The question is which of 10 crystals of space group P-43m reaches an elastic constant C11 of 247 GPa, give or take 7 GPa. Each candidate gets its own PET-OMat-S calculation in UPET 0.3.1.

The table below collects the mean nearest-neighbour distance of the candidates, as found in earlier calculations.

| candidate | mean nearest-neighbour distance (Å) |
|---|---|
| Sn5C3 | 2.3547 |
| Si7Sn | 2.4110 |
| Mg4MoN4 | 2.0967 |
| Si3Sb4 | 2.6512 |
| In3BP4 | 2.2443 |
| Al4Sb3As | 2.5932 |
| Be4SeS3 | 2.1354 |
| ZnBe3Se4 | 2.2883 |
| Ta3SiC4 | 1.9891 |
| Zn3Cu3P4 | 2.3752 |

So to pick the next candidate, we lean on what earlier results show for crystals of space group P-43m: those with a larger mean nearest-neighbour distance mostly have a lower elastic constant C11.

1. We start with ZnBe3Se4, and its elastic constant C11 comes out at 110 GPa.
2. This is too low. A crystal with a smaller mean nearest-neighbour distance is next. This is Ta3SiC4, with a mean nearest-neighbour distance of 1.9891 Å. It gives 251 GPa.

So the search stops here: this crystal is the one, found after two runs.